Screening crystals that contain nitrogen by band gap

We calculate the band gap of 11 crystals that contain nitrogen with HSE06+D3(BJ) in the unnamed code, one candidate at a time, until one comes within 0.1 eV of 2.6 eV. The geometries going into these calculations come from a prior relaxation with PBEsol. The following table gives the mean atomic mass of each candidate, known before the search starts.

| candidate | mean atomic mass (u) |
|---|---|
| Y3InN4 (C2/m) | 55 |
| InAlN2 (P3m1) | 42 |
| AlIn5N6 (P31m) | 57 |
| YSc3InN5 (I4mm) | 41 |
| GaAlN2 (P3m1) | 31 |
| Sc3AlN4 (R-3m) | 27 |
| AlN (zinc blende) | 20 |
| Ho3YN4 (Pm-3m) | 80 |
| Lu3InN4 (C2/m) | 87 |
| SiGe4SnN8 (R3m) | 39 |
| TiSiN2O (Cc) | 24 |

The search draws on a trend seen in earlier results for crystals that contain nitrogen: a higher mean atomic mass mostly comes with a smaller band gap.

First up is Sc3AlN4. The calculation gives a band gap of 1.2 eV. We need to go up, so we try AlN, whose mean atomic mass of 20 u is lower. The calculation gives 4.6 eV. Going by a straight line through the last two points, the target should sit at a mean atomic mass of about 24 u. The best match still available is TiSiN2O, with 24 u. Its result is 3.8 eV. Summary of the search: the results so far, together with the rule that steered it, place the wanted mean atomic mass between 24 u and 27 u. None of the candidates left untried falls within those bounds, so the search ends with no match. The closest value came from TiSiN2O, at 3.8 eV.